Searching films that contain magnesium for a wanted work function

The task is to find which of 12 films that contain magnesium has a work function of 3.83 eV, within 0.07 eV. For this, the work function of one candidate after another is calculated with PBEsol, using Quantum ESPRESSO.

The mean nearest-neighbour distance of each candidate is known from earlier calculations and is listed in the following table.

```
candidate          crystal structure                     film  mean nearest-neighbour distance (Å)
MgZn2(10-10)                P6_3/mmc                    8.9 Å                                 2.68
Mg3Zn2CuO6(10-10)                  –  10 Å, Cu at the surface                                 2.00
Li2MgTl(110)                 Heusler                    4.7 Å                                 2.95
MgAl2(0001)                CdI2 type                    7.2 Å                                 2.96
MgCuP(100)                      Pnma                    6.5 Å                                 2.39
MgIn2Pd3(110)                      –  14 Å, Mg at the surface                                 2.75
Mg3Zn2O5(100)                   C2/m                    4.3 Å                                 1.89
MgAlB4(100)                     Immm                    9.1 Å                                 1.92
Mg3Cu2Au3(111)                     –   9 Å, Mg at the surface                                 2.73
MgPb(100)                       Pmma                   13.3 Å                                 3.17
MgPb2(11-20)                   P-6m2                    5.2 Å                                 3.11
Mg3Zn2CdO6(10-10)                  –  10 Å, Cd at the surface                                 2.06
```

Among films that contain magnesium, a larger mean nearest-neighbour distance has mostly been found together with a smaller work function in earlier results. The search is guided by this rule.

1. The first candidate is MgZn2(10-10), for which a work function of 3.95 eV is obtained.
2. This result is too high, so a crystal with a larger mean nearest-neighbour distance is chosen next: MgIn2Pd3(110), whose mean nearest-neighbour distance is 2.75 Å. It gives 4.37 eV.
3. The rule of thumb does not hold for MgIn2Pd3(110): its result has moved away from the target. Other factors besides mean nearest-neighbour distance must play a part, and the search is continued. A larger mean nearest-neighbour distance should bring the value down, so MgAl2(0001) is chosen, with 2.96 Å. Its result is 4.12 eV.
4. The value is too high. The next candidate is therefore MgPb2(11-20), whose mean nearest-neighbour distance of 3.11 Å is larger, and 3.78 eV is found for it.

The target, 3.83 eV, is met within the tolerance, so the search ends with this crystal after four runs.